# Determination of the share of Ni replaced by Pd at which NiSi2 (fluorite) attains a target mean nearest-neighbour distance

It was to be determined at which share of Ni replaced by Pd the mean nearest-neighbour distance of NiSi2 (fluorite) comes to 2.3264 Å within 0.0080 Å. Calculations were performed with the unnamed code at the HSE06 level. Calculations can be performed only at the following settings: 0, 25, 50, 75 and 100 %.

The first run, at 100 %, gave 2.4931 Å. A value above the target was obtained in the first run, which used a setting at one end of the range. The search is therefore continued on the one remaining side, with 75 %. The result is 2.3938 Å. A straight line through the last two runs reaches the target at about 58 %. The nearest available setting, 50 %, was used next and gave 2.3721 Å. The last step went in the right direction but not far enough. The next run was therefore made further on, at 0 %, and gave 2.3310 Å. The tolerance is met, and the search is concluded with four runs in total.